Tuning the surface energy of SiO2 (rutile) by thickness of a film with (001) faces

Calculations with r2SCAN in VASP were used to locate the thickness of a film with (001) faces at which the surface energy of SiO2 (rutile) came to 2.97 J/m², within 0.01 J/m². Only the settings 4, 6.7, 9.4 and 12.1 Å were available for the calculations.

A first calculation was performed at 4 Å and yielded 3.26 J/m². With the first result too high at an end of the available range, all remaining candidates lay on a single side. 6.7 Å was tried next and gave 3.07 J/m². The previous step moved toward the target without reaching it. A run further along, at 9.4 Å, yielded 2.97 J/m². This met the target of 2.97 J/m² within the tolerance, completing the search after three runs.